The aim is to find the strain along [001] under uniaxial stress at which Al2SbAs (P-4m2) has a transverse strain of -0.401 %, to within 0.080 %. Each run uses PET-OMat-S in UPET 0.3.1. Runs can be performed at -2.4, -1.2, +1.2 and +2.4 % and at no other settings.

Starting at +2.4 %, the calculation returns -0.753 %.

It is established that a crystal that is stretched in one direction usually shrinks across it. With the value so far too low, the search continues at +1.2 %. The result is -0.375 %. This meets the tolerance. The search is complete.